For Mg3BN3 (P4/mmm), the mean nearest-neighbour distance is to be brought to 1.7680 Å within 0.0006 Å by choosing the strain along [001] under uniaxial stress. Runs use PBEsol in Quantum ESPRESSO 7.5. The choice is restricted to 0, +0.5, +1 and +1.5 %.

First run at 0 %: the result is 1.7558 Å. So far the result is too low. It is known that stretching a crystal usually moves its atoms apart. The search therefore moves to +0.5 %, which gives 1.7597 Å. Drawing a straight line through the last two results puts the target near +1.56 %. At +1.5 %, the nearest available, the value is 1.7677 Å. This is close enough, and the search ends.

Table of runs, in order of calculation.

| strain (%) | mean nearest-neighbour distance (Å) |
|---|---|
| 0 | 1.7558 |
| 0.5 | 1.7597 |
| 1.5 | 1.7677 |